### Which of the crystals of three elements has the wanted minimum direct gap

Calculations with AM05 in ABINIT, done one candidate at a time, were used to find which of 13 crystals of three elements has a minimum direct gap of 1.62 eV, within 0.20 eV. All calculations use structures relaxed previously with PBEsol.

Candidates with their known mean atomic mass:

```
candidate,structure,mean atomic mass (u)
Zr2HfO6,I4/mmm,51
SrZrO3,I4/mcm,45
PbClF,P4/nmm,87
Cs4SeS4,P-43m,82
LaLuO3,P3m1,72
W3MoO12,I4mm,52
AlInAs2,R3m,73
SiGe3C4,P-43m,37
TiSiO4,F-43m,23
Sc3GaO6,R3,30
Cs4Au6S5,P31m,125
Al3GaO6,R3,25
InBN2,P-4m2,38
```

In crystals of three elements, the mean atomic mass and minimum direct gap have mostly moved in opposite directions in earlier results: a higher mean atomic mass, a smaller minimum direct gap. That is used to pick the next candidate.

The first run, for Sc3GaO6, gives 4.40 eV. The result is too high. Cs4SeS4, whose mean atomic mass is 82 u and so higher, gives 1.60 eV. That is close enough to 1.62 eV to be within the tolerance, so this crystal is the one sought.